The question is which of 12 crystals of four elements has a maximum zone-centre phonon frequency without LO shift equal to 196.1 cm⁻¹ to within 30.0 cm⁻¹. Candidates are calculated one after another with PET-OMAD-S, using UPET 0.3.1.

Values of volume per atom for all candidates are available from earlier calculations and are given in the table.

| candidate | structure | volume per atom (Å³) |
|---|---|---|
| CaZn2BiSb | Pmmm | 28.16 |
| NaYAsBr | R3m | 26.46 |
| YScB4N6 | Cm | 8.09 |
| ScCdPS | R3m | 24.95 |
| Ca6AsPCl6 | P4/mmm | 25.81 |
| MgGa2GeN4 | I-4 | 11.55 |
| TaAlCoRu | P4mm | 13.59 |
| Ca2TiNbSe6 | P-3m1 | 23.61 |
| HgSnTeS | R3m | 32.95 |
| K5PS4Cl2 | Amm2 | 30.01 |
| InCdSbS4 | I-4 | 26.37 |
| Ga2B2SbN3 | Amm2 | 21.98 |

In earlier results for crystals of four elements, crystals with a larger volume per atom mostly had a lower maximum zone-centre phonon frequency without LO shift, and this is used to direct the search.

Run 1, MgGa2GeN4: 682.0 cm⁻¹.

The value is too high. Ga2B2SbN3, with its larger volume per atom of 21.98 Å³, is calculated next and yields 1785.2 cm⁻¹.

Contrary to the guiding assumption, Ga2B2SbN3 gives a value further from the target. Volume per atom alone does not account for the result. Further candidates are calculated. To lower the result, K5PS4Cl2 is chosen, whose volume per atom is larger (30.01 Å³). Its value is 533.9 cm⁻¹.

The two most recent results, on a straight line, reach the target at a volume per atom of approximately 32.18 Å³. Calculated next: HgSnTeS (32.95 Å³), with 214.8 cm⁻¹.

This crystal meets the criterion, which concludes the search.